Looking for a density of states near the Fermi level of 0.23 states/eV per atom within 0.01 states/eV per atom among 12 crystals that contain zirconium, calculating one candidate at a time with PBE in VASP. Earlier calculations give the mean nearest-neighbour distance for all candidates, collected in this table.

```
candidate           mean nearest-neighbour distance (Å)
ZrAlN2 (P-3m1)                                    2.153
ZrTiC2 (P-6m2)                                    2.087
LaZr3Si4 (Pm)                                     2.644
ZrTi2VSi4 (Pmm2)                                  2.575
ZrTi2WSi4 (Pmm2)                                  2.580
ZrTiSi2Ge2 (F222)                                 2.655
ZrHg3 (Cu3Au type)                                3.150
ZrBe5 (P6/mmm)                                    2.250
ZrHfCr2N4 (P2/m)                                  2.149
Zr3NbC4 (R-3m)                                    2.312
Zr2CN (P-3m1)                                     2.306
ZrNb2C3 (P-3m1)                                   2.265
```

Earlier results for crystals that contain zirconium show that those with a larger mean nearest-neighbour distance mostly have a higher density of states near the Fermi level, which helps pick the next candidate.

Run 1 is ZrTi2VSi4, and the density of states near the Fermi level comes out as 0.57 states/eV per atom.

The last result is above the target, so the search moves to a smaller mean nearest-neighbour distance. ZrTiC2, with 2.087 Å, gives 0.14 states/eV per atom.

Drawing a straight line through the two latest points suggests a mean nearest-neighbour distance near 2.189 Å. So next is ZrAlN2 (2.153 Å): 0.25 states/eV per atom.

Linear estimate: a mean nearest-neighbour distance of about 2.141 Å. The nearest remaining candidate is ZrHfCr2N4 at 2.149 Å, which gives 0.23 states/eV per atom.

So this crystal is the one the search was after. Done after four runs.